The question to be answered is which of 10 crystals that contain indium has a minimum direct gap of 1.91 eV, within 0.09 eV. The minimum direct gap is calculated for one candidate at a time with HSE06 in VASP 6.6.1. All structures used here had been relaxed beforehand, with r2SCAN.

Below, each candidate is listed together with its known mean atomic mass.

| candidate | structure | mean atomic mass (u) |
|---|---|---|
| In2Ge2O7 | C2/m | 44.26 |
| GaInSe2 | R3m | 85.62 |
| Al2In2SbAs3 | Amm2 | 78.77 |
| Sc2AlIn3N6 | Pm | 45.45 |
| ScInN2 | P4/mmm | 46.95 |
| AlGaInP3 | P6_3mc | 50.74 |
| Sc3Al2InN6 | C2 | 32.31 |
| InAlN2 | Pmn2_1 | 42.45 |
| AlGaInSb3 | Imm2 | 96.13 |
| InN | zinc blende | 64.41 |

Among crystals that contain indium, a higher mean atomic mass has mostly been found to go with a smaller minimum direct gap. The choice of candidates is guided accordingly.

GaInSe2 is calculated first. The result is 1.00 eV. The value lies below the target. A candidate with a lower mean atomic mass is therefore needed, and InN, with 64.41 u, is calculated, giving 0.48 eV. For InN, the value departs from the target instead of approaching it, which shows that the mean atomic mass is not the only factor. The search goes on. Since the result falls short of the target, the next candidate should have a lower mean atomic mass. InAlN2 is chosen (42.45 u), and 2.22 eV is obtained. From a linear estimate based on the last two results, the target should be met at a mean atomic mass near 46.36 u. The closest candidate left is ScInN2, with 46.95 u, for which 1.93 eV is obtained. Since the target of 1.91 eV is met within the tolerance, this crystal is taken as the answer.